**Which of the crystals that contain iodine has the wanted band gap**

The question is which of the 14 crystals that contain iodine reaches a band gap of 2.577 eV within 0.200 eV. Each candidate gets its own calculation with WC in FLEUR MaX-R8.1. The geometries come from an earlier relaxation with PBEsol. The mean atomic mass of each candidate is listed below. These values are already known.

\begin{tabular}{lrr}
\hline
candidate & structure & mean atomic mass (u) \\
\hline
Hg2AsI & P3m1 & 150.75 \\
Sr2TiI2N2 & I4/mmm & 72.13 \\
Cs2YAgI6 & Fm-3m & 122.40 \\
Rb4IF3 & Pm-3m & 65.72 \\
Cs2SnI3Br3 & Fmm2 & 111.66 \\
NaLiICl & P4/mmm & 48.07 \\
NaInICl & P4/mmm & 75.04 \\
K4I2BrCl & I4/mmm & 65.69 \\
Cs2RbI3 & I4/mmm & 122.00 \\
RbI & rock salt & 106.18 \\
LaI & NiAs type & 132.91 \\
K4IBr2Cl & I4/mmm & 59.82 \\
AlI & NiAs type & 76.94 \\
Cd2AsI & R3m & 106.66 \\
\hline
\end{tabular}

Earlier results for crystals that contain iodine show that a higher mean atomic mass mostly goes with a smaller band gap. This guides the choice among the candidates. The first candidate is RbI. Its band gap comes out at 3.848 eV. The result lies above the target. Next is Cs2YAgI6, with a higher mean atomic mass of 122.40 u. It gives 2.442 eV. This crystal matches the target. The search ends after two runs.